# Going through crystals of space group I-4m2 that contain arsenic to match an elastic constant C33

Here we have 12 crystals of space group I-4m2 that contain arsenic, and we want the one whose elastic constant C33 is 76.7 GPa, give or take 6.0 GPa. The elastic constant C33 of each candidate gets calculated with PET-OMAD-S in UPET, one after the other.

Earlier calculations have the mean nearest-neighbour distance for all the candidates, listed below.

```
candidate     mean nearest-neighbour distance (Å)
AlIn6As7                                     2.60
Al5AsP4                                      2.38
In3SbAs2                                     2.68
Al2InAs3                                     2.49
Al3AsP2                                      2.39
ScAl2Ga4AsN8                                 1.94
Al2InAsP2                                    2.42
B3SbAs2                                      2.11
In5Sb2As3                                    2.70
Al3Sb2As                                     2.58
Al5SbAs2P2                                   2.44
Al2Ga2InAs5                                  2.48
```

We can lean on earlier results here. For crystals of space group I-4m2 that contain arsenic, a larger mean nearest-neighbour distance mostly comes with a lower elastic constant C33.

First up is Al3AsP2, at 112.5 GPa.

The value is too high. A crystal with a larger mean nearest-neighbour distance is taken next, Al3Sb2As (2.58 Å), and gives 80.4 GPa.

That matches 76.7 GPa, so the search ends here after two runs.